## Adjusting pressure to obtain a given density for SnPbO3 (cubic perovskite)

Using VASP with PBEsol, I determine at which pressure the density of SnPbO3 (cubic perovskite) is 9.265 g/cm³, to within 0.030 g/cm³. The protocol allows runs at 0, 3, 6 and 9 GPa and at no other settings.

I start at 0 GPa. The result is 9.174 g/cm³.

So far the value is too low. It is known that pressure raises the density. I therefore choose 3 GPa as the next setting and obtain 9.337 g/cm³.

I stop here with no setting inside the tolerance. The results for the adjacent settings 0 GPa and 3 GPa lie on either side of 9.265 g/cm³. Of these, 3 GPa comes closer, at 9.337 g/cm³. Interpolating linearly between them, I would expect the target at about 1.7 GPa.